This entry tracks a search for the biaxial strain in the (010) plane that brings the maximum zone-centre phonon frequency without LO shift of ZnCd2C3N6 (C2/m) to 2058.4 cm⁻¹, within 2.0 cm⁻¹, using r2SCAN calculations in the unnamed code. Calculations are available only at the following settings: -1, 0, +1 and +2 %.

A first calculation at 0 % yields 2049.1 cm⁻¹. This falls short of the target, but a single run cannot tell which way to go. A second run at +1 % gives 2038.3 cm⁻¹. A straight-line estimate through the last two runs lands at about −0.9 %. Since −1 % is the nearest available setting, that was run next, giving 2059.7 cm⁻¹. That meets the target within the tolerance, which ends the search after three runs.

Each run discussed above appears in the table below, in the order it was performed.

\begin{tabular}{lr}
\hline
strain (\%) & max. phonon at Γ, no LO shift (cm⁻¹) \\
\hline
0 & 2049.1 \\
1 & 2038.3 \\
-1 & 2059.7 \\
\hline
\end{tabular}